We look for the biaxial strain in the (001) plane at which SnSiO4 (Cmmm) has a band gap of 1.453 eV (to within 0.020 eV), using PBE in VASP. Runs can be performed at 0, +0.8, +1.6 and +2.4 %, but not at any intermediate setting.

The first calculation, at 0 %, yields 1.786 eV.

A value that is too high at an end setting leaves only one direction open. Moving that way, we try +1.6 % next and find 1.558 eV.

Fitting a straight line to the last two runs gives about +2.34 %. Running at +2.4 %, the nearest setting, yields 1.459 eV.

The target is met at +2.4 %, with 1.459 eV, after three runs.

The table below lists all runs described above, in the order in which they were made.

| strain (%) | band gap (eV) |
|---|---|
| 0 | 1.786 |
| 1.6 | 1.558 |
| 2.4 | 1.459 |